We sought to identify which of 8 crystals of space group P-6m2 that contain selenium has a formation energy of −0.658 eV/atom, to within 0.020 eV/atom, by calculating the formation energy of one candidate at a time with LDA in the unnamed code. The mean atomic mass, which is already known for every candidate, is listed below.

```
candidate,mean atomic mass (u)
TaNbW2Se4S4,90.5
TaMoSe4,98.8
NbMoSe2S2,68.5
ReMoSe4,99.7
PtMoSe4,101.2
TaMo2SnSe6S2,85.8
TaMo2SnSe8,93.6
NbW2MoSe4S4,83.4
```

Earlier data for crystals of space group P-6m2 that contain selenium suggest that the mean atomic mass and the formation energy vary together: where the mean atomic mass is higher, the formation energy is mostly higher as well. The choice of candidates followed this pattern. The first candidate, TaNbW2Se4S4, gave a formation energy of −0.928 eV/atom. The result lies below the target. The next candidate, PtMoSe4, has a higher mean atomic mass (101.2 u) and gave −0.303 eV/atom. A straight line through the last two results places the target at a mean atomic mass of about 95.1 u. Of the remaining candidates, TaMo2SnSe8 (93.6 u) comes closest, and it gave −0.529 eV/atom. On the basis of the results obtained so far and the rule that guided the search, the sought crystal should have a mean atomic mass between 90.5 u and 93.6 u. None of the untried candidates falls within this range. The closest value found was that of TaMo2SnSe8, at −0.529 eV/atom.